For HfTi2NbN4 (P2/m), the pressure is sought that gives a lattice parameter b of 3.0654 Å to within 0.0030 Å. Each setting is evaluated with PW91 in SIESTA 5.4.2. Runs can be carried out at 0, 4, 8, 12 and 16 GPa, and at no other settings.

At 0 GPa, the initial calculation yields 3.0944 Å. It is known that pressure usually shortens the lattice parameters. With the current value too high, the search therefore continues at 8 GPa, where the result is 3.0652 Å. This lies within the tolerance, and the search ends. Between the runs, interpolation gives about 7.95 GPa as the setting for exactly 3.0654 Å.